The goal is a volume per atom of 7.95 Å³, within 0.20 Å³. We test 8 crystals of the Cu3Au type one by one, using LDA in the unnamed code. For each candidate, the known mean atomic mass is given below.

| candidate | mean atomic mass (u) |
|---|---|
| GaAg3 | 98.33 |
| MnBe3 | 20.49 |
| CrPd3 | 92.81 |
| NiPt3 | 160.98 |
| MnNi3 | 57.75 |
| TaPt3 | 191.55 |
| NbPt3 | 169.54 |
| VPt3 | 159.05 |

Among crystals of the Cu3Au type, those with a higher mean atomic mass mostly have a larger volume per atom, according to earlier results. The search uses this trend.

For VPt3, the first candidate, the volume per atom is 14.19 Å³.

Too high, so a crystal with a lower mean atomic mass is tried: MnBe3, at 20.49 u, which gives 8.06 Å³.

This crystal matches the target of 7.95 Å³. No further candidates are needed.